# Finding a crystal with a given mean nearest-neighbour distance among crystals that contain iridium

This search covers 16 crystals that contain iridium. The target mean nearest-neighbour distance is 2.538 Å, with a tolerance of 0.020 Å. One candidate at a time is calculated with PET-OMat-S, using UPET.

We know the mean atomic mass of each candidate in advance. The table shows these values.

```
candidate            mean atomic mass (u)
Pt3IrGe4 (Pm)                      133.50
Ti2NiIrSi2 (P2_1/m)                 67.14
BaTaIr6Si4 (P6/mmm)                132.00
Ni4Pt3IrSi8 (Pm)                    77.31
Al6CoIr3 (P3m1)                     79.75
NiPtIr2Si4 (Pm)                     93.82
Pt3IrSi4 (Pm)                      111.22
IrWO6 (P4/mmm)                      59.01
ScHfIr4 (F-43m)                    165.39
LaIr3SiGe (P6/mmm)                 136.05
IrPbAsP (P3m1)                     126.33
Sr2TiIrS6 (I4/m)                    60.77
SrIr2 (cubic Laves)                157.35
TiTaIrMo (F-43m)                   129.25
PdIr3 (Cu3Au type)                 170.77
Pd3Pt2IrGe3 (Pm)                   124.39
```

Earlier results for crystals that contain iridium help here. In them, mean atomic mass and mean nearest-neighbour distance mostly increase together. The choice of candidate follows from this.

The search begins with Pt3IrSi4, which gives 2.422 Å. The value lies below the target. So the next candidate should have a higher mean atomic mass. We take BaTaIr6Si4, whose mean atomic mass is 132.00 u. The result is 2.549 Å. This crystal meets the target within the tolerance. No further candidates are needed.